# Maximum zone-centre phonon frequency without LO shift across crystals that contain hafnium: search for a target value

This search goes through 10 crystals that contain hafnium, calculating the maximum zone-centre phonon frequency without LO shift of each in turn with MACE-MPA-0 in MACE, until one reaches 518.72 cm⁻¹ within 10.00 cm⁻¹.

Listed below: the known mean atomic mass of all candidates.

| candidate | mean atomic mass (u) |
|---|---|
| HfNbC2 (P-3m1) | 74 |
| ZrHf2MoN4 (Pmm2) | 75 |
| ZrHfSn2O8 (P2) | 53 |
| HfNbGeO6 (Imm2) | 49 |
| Zr2HfNbO8 (I-42m) | 48 |
| HfAl2CdO6 (P-3m1) | 44 |
| LuHf2NbO8 (Cmm2) | 63 |
| ZrHfGe2O6 (Pmm2) | 51 |
| RbScHf2O6 (P4/mmm) | 58 |
| Y2HfSiO7 (Cm) | 45 |

Guiding the choice is a trend from earlier results for crystals that contain hafnium: those with a higher mean atomic mass mostly have a lower maximum zone-centre phonon frequency without LO shift. Starting with Y2HfSiO7 gives 902.71 cm⁻¹. With the value too high, ZrHf2MoN4 is tried next for its higher mean atomic mass of 75 u. Result: 478.68 cm⁻¹. Linear estimate: a mean atomic mass near 72 u. The closest remaining candidate is HfNbC2 at 74 u, which yields 553.50 cm⁻¹. After three runs, the search ends with no crystal found. The rule behind the search, together with the results obtained, places the wanted mean atomic mass between 74 u and 75 u. None of the remaining untried candidates lies there. Closest: HfNbC2, with 553.50 cm⁻¹.